The question here is which of 16 films that contain carbon has an ionisation energy of 4.695 eV, within 0.060 eV. We calculate the ionisation energy for one candidate at a time with PBE in GPAW. The structures used here come from an earlier relaxation with PBEsol. Here is the band gap of each candidate, taken from earlier calculations.

```
candidate             crystal structure                     film  band gap (eV)
Si2CN4(100)                        Aea2                    8.3 Å          3.563
Si5C(100)                         I-4m2          3.6 Å, H-capped          0.996
Si2CSO(010)                          Cc                   12.3 Å          2.006
BC2N(110)                        P222_1                    5.1 Å          1.395
CsCNO(100)                         Pnma                   11.7 Å          4.394
Al6SeC3S2(10-10)                      –  10 Å, Al at the surface          1.569
Al5GaSeC3S2(10-10)                    –  10 Å, Ga at the surface          1.484
SnC(110)                    zinc blende          5.3 Å, H-capped          2.403
Si5Ge4C(100)                       Imm2                    3.7 Å          0.722
Ge2Sn3C(11-20)                     P3m1                    4.1 Å          0.435
Zn5Si5Se2C5S3(11-20)                  –   8 Å, Se at the surface          0.822
Zn5Si5Te2C5S3(11-20)                  –   8 Å, Te at the surface          0.646
CaMgC2N4(010)                      C2/m                    5.2 Å          2.696
ScAlTeC(11-20)                      R3m                   15.2 Å          0.503
LiC(010)                           Immm                    4.8 Å          3.646
SiC(10-10)                     wurtzite         16.0 Å, H-capped          2.613
```

Among films that contain carbon, a larger band gap has mostly gone together with a higher ionisation energy in earlier results, which helps guide the choice here.

Starting with Si2CN4(100), we get 6.308 eV. That is too high. The next candidate, Ge2Sn3C(11-20), has a smaller band gap (0.435 eV) and gives 4.494 eV. A linear estimate based on the last two results lands at a band gap of about 0.782 eV. The nearest remaining candidate, Zn5Si5Se2C5S3(11-20) (0.822 eV), gives 4.707 eV. This crystal meets the target of 4.695 eV within the tolerance, and the search ends.